A wanted Young's modulus among crystals with the wurtzite structure

We calculate the Young's modulus of 8 crystals with the wurtzite structure one after another, with WC in SIESTA 5.4.2, until one lands within 1 GPa of 30 GPa.

Each candidate already has a calculated volume per atom. The values are these:

<table>
<tr><th>candidate</th><th>volume per atom (Å³)</th></tr>
<tr><td>InP</td><td>25.894</td></tr>
<tr><td>AlSb</td><td>29.645</td></tr>
<tr><td>MgTe</td><td>33.629</td></tr>
<tr><td>InSb</td><td>35.194</td></tr>
<tr><td>CdS</td><td>24.482</td></tr>
<tr><td>GaSb</td><td>29.039</td></tr>
<tr><td>SiC</td><td>10.492</td></tr>
<tr><td>ZnSe</td><td>22.991</td></tr>
</table>

In crystals with the wurtzite structure, a larger volume per atom usually comes with a lower Young's modulus, according to earlier results. The search relies on this.

1. We start with GaSb. Its Young's modulus comes out as 74 GPa.
2. Since the value is too high, we choose AlSb, whose volume per atom is larger at 29.645 Å³. Its result is 73 GPa.
3. The result exceeds the target. We move to a larger volume per atom and pick MgTe (33.629 Å³), which gives 30 GPa.

This crystal is the one the search looks for, and the search ends after three runs.